Finding the pressure that gives In2AsP (P-4m2) a chosen mean nearest-neighbour distance

For In2AsP (P-4m2), a mean nearest-neighbour distance of 2.567 Å is targeted, with a tolerance of 0.003 Å. The pressure is varied, and each setting is calculated with PBEsol in CP2K 2026.2. Only the settings 0, 1, 2 and 4 GPa are accessible in the calculations.

At 0 GPa, the result is 2.593 Å. The value obtained so far was too high. It is known that pressure usually brings the atoms closer together. The next run therefore used 1 GPa, on the side this points to. It gave 2.578 Å. A linear estimate from the last two results points to about 1.7 GPa. The run at 2 GPa, the closest available setting, gives 2.565 Å. This value is within the tolerance. The search ends after three runs.